### Finding a crystal with a wanted volume per atom among crystals of space group Pmmm

This search goes through 14 crystals of space group Pmmm to find one with a volume per atom of 14.84 Å³, within 0.20 Å³. The volume per atom is calculated with MACE-MPA-0 in MACE 0.3.16, one candidate at a time.

To guide the choice, the table below gives the known mean atomic mass for every candidate.

```
candidate   mean atomic mass (u)
Ir2RuWO8                    66.4
Ti3WSi4                     55.0
TiNb7N8                     50.6
Al7Cu4Ir                    52.9
Mg2ZnCuO4                   30.2
AlCuRh                      64.5
FeNiPdPt                   104.0
HfTi2VO8                    37.8
YAl2GaN4                    33.6
CoPd3Si8                    50.2
Mn5Fe3Co4                   56.5
AlAuPt10P2                 159.8
FePd3                       93.8
FeNi2Mo                     67.3
```

Since earlier results for crystals of space group Pmmm show that a higher mean atomic mass mostly comes with a larger volume per atom, the mean atomic mass gives us a hint about where to look. Starting with Mn5Fe3Co4, the calculation yields 10.97 Å³. This is too low, so a crystal with a higher mean atomic mass is taken next: FePd3, with 93.8 u. It gives 14.79 Å³. Here we have found the crystal we wanted, after two runs.